Question: what biaxial strain in the (0001) plane gives GaInSbP (R3m) a mean nearest-neighbour distance of 2.500 Å, within 0.002 Å? Runs at several settings with MACE-MPA-0 in MACE 0.3.16 answer it. Only the following settings can be run: -1.5, -0.75, 0, +0.75 and +1.5 %.

At 0 % the result is 2.503 Å.

So far the result is too high. From physics we know that stretching a crystal usually moves its atoms apart. Following that, the next run is at -0.75 %, which gives 2.495 Å. Settings -0.75 % and 0 % are neighbours, and their results bracket 2.500 Å. Neither is close enough. The nearest result comes from 0 % (2.503 Å). Linear interpolation puts the target near -0.28 %.